Which of these 11 crystals of space group C222 reaches a volume per atom of 14.65 Å³ within 0.20 Å³? Running them in turn with PBEsol in Quantum ESPRESSO.

Each candidate's mean atomic mass is already available. Here it is.

```
candidate  mean atomic mass (u)
Si2SnO6                   30.10
In2Ag5Au                 120.75
Ti2CrSi6                  35.14
ZrTiV2Si8                 38.80
TiTaSi3Ge                 64.28
Ti8C3N                    36.08
W2MoGe6                   99.93
Cr8CN3                    39.17
Ta3Si4Ge2                 88.94
Mg3Ag5                    76.53
Zr2TiNbO8                 37.60
```

Earlier results on crystals of space group C222: mean atomic mass and volume per atom mostly rise together. A higher mean atomic mass usually means a larger volume per atom. This guides which candidate to try.

Began with ZrTiV2Si8, which gives 13.72 Å³. Under target, so higher mean atomic mass next. Candidate Cr8CN3, mean atomic mass 39.17 u. Result: 9.37 Å³. Cr8CN3 moved away from the target, against the rule of thumb. So mean atomic mass is not all that counts. Search continues. Under target, so higher mean atomic mass next. Candidate W2MoGe6, mean atomic mass 99.93 u. Result: 14.92 Å³. Linear estimate for mean atomic mass: 96.97 u. Ta3Si4Ge2 is closest among those left, with 88.94 u. Value 14.78 Å³. That matches the target of 14.65 Å³. This is the crystal we looked for.